Below, 8 crystals of space group C2/m are examined one at a time until one has a mean nearest-neighbour distance within 0.0200 Å of 2.8705 Å. Each mean nearest-neighbour distance is calculated with r2SCAN in VASP.

The table below gives the mean atomic mass of every candidate, which is known beforehand.

| candidate | mean atomic mass (u) |
|---|---|
| Nb2VN3 | 46 |
| ZnCd5Se6 | 92 |
| Ta3AlC4 | 77 |
| YSc2AlInN5 | 39 |
| Ag3BiTe4 | 130 |
| NbMo7 | 96 |
| InAlN2 | 42 |
| Ru2Mo | 99 |

Earlier results for crystals of space group C2/m show that those with a higher mean atomic mass mostly have a larger mean nearest-neighbour distance. This guides the choice of the next candidate.

The search begins with Ta3AlC4, and the result is 2.1835 Å. The value lies below the target. The next candidate, Ag3BiTe4, has a higher mean atomic mass of 130 u and yields 2.8606 Å. The search therefore ends with this crystal.